**Determination of the biaxial strain in the (11-20) plane required for a target band gap in CaMg2BiP (P3m1)**

The band gap of CaMg2BiP (P3m1) was calculated with FLEUR at the WC level for several values of the biaxial strain in the (11-20) plane, until a value of 0.599 eV was reached within 0.020 eV. All calculations were performed on geometries previously relaxed with PBEsol. The available settings are restricted to 0, +1.2, +2.4 and +3.6 %.

The first calculation, performed at +3.6 %, yielded 0.172 eV.
The first run was performed at an end of the range of settings and fell short of the target. The remaining candidates therefore lay on one side only, and the calculation was repeated with +2.4 %, giving 0.339 eV.
A straight line through the last two runs reaches the target at about +0.5 %. The nearest available setting, 0 %, gave 0.609 eV.
The deviation from the target of 0.599 eV is smaller than the tolerance, and the search was stopped at this point.

The runs described above are summarized below in chronological order.

```
strain (%)  band gap (eV)
3.6                 0.172
2.4                 0.339
0                   0.609
```